Using PBE in the unnamed code, I searched for the biaxial strain in the (0001) plane at which the density of Ni3SnPbS2 (R-3m) equals 7.48 g/cm³, within a tolerance of 0.01 g/cm³. As it stands, we can compute results at 0, +1, +2 and +3 % and at no other settings.

The first run, at 0 %, gave 7.61 g/cm³. With the result too high, I relied on the fact that stretching a crystal usually lowers its density. That points towards +2 %, which gave 7.47 g/cm³. As this is within the tolerance, no further runs were needed. The search took two runs in total. Between the runs, exactly 7.48 g/cm³ would lie at about +1.86 %, by interpolation.